Using the unnamed code with PBEsol, we search for the share of Al replaced by In at which NbAl3 (I4/mmm) has a lattice parameter c of 8.5670 Å, to within 0.0040 Å. Runs can be done at 0, 2.08, 3.7 and 6.67 %, but not at any setting in between or beyond.

At 6.67 %, the first result is 8.6438 Å. The value from the first run, taken at one end of the settings, is too high. Settings on one side are all that is left to try. Next comes 2.08 %, giving 8.5892 Å. From a straight line through the two latest results, the target should be reached at about 0.2 %. Running at 0 %, the nearest option, gives 8.5686 Å. That meets the target of 8.5670 Å. The search is complete after three runs.

Here is the full list of runs, kept in the order in which we made them.

\begin{tabular}{lr}
\hline
share replaced (\%) & c (Å) \\
\hline
6.67 & 8.6438 \\
2.08 & 8.5892 \\
0 & 8.5686 \\
\hline
\end{tabular}